Target transverse strain for Zr2HfTiO8 (Pm): search over strain along [001] under uniaxial stress

The strain along [001] under uniaxial stress is sought at which Zr2HfTiO8 (Pm) has a transverse strain of -0.431 %, to within 0.040 %. The transverse strain is calculated with PBEsol using VASP. Calculations are available only at the following settings: -1, -0.5, +0.5 and +1 %.

The first run, at +0.5 %, gives -0.211 %. It is known that a crystal that is stretched in one direction usually shrinks across it. As the value was too high, the search moved to +1 %, and the result was -0.423 %. This is within the tolerance, and the search was stopped after two runs.